For CuSnO2 (P4mm), I look for the strain along [100] under uniaxial stress at which the Fermi velocity comes to 3.517 ×10⁵ m/s, within 0.004 ×10⁵ m/s, using PW91 in FLEUR. The structures come from an earlier relaxation with PBE+D3(BJ), not with the method used here. The available runs cover -3, -2, -1 and 0 %, with nothing in between.

The first run, at 0 %, gives 3.476 ×10⁵ m/s. A value below the target came from the very first run, which used an extreme setting. Only the settings on the opposite side are left, and -1 % is tried next, giving 3.518 ×10⁵ m/s.

It falls within the tolerance, which ends the search after two runs. By interpolation between the runs, the value would be exactly 3.517 ×10⁵ m/s at about -0.98 %.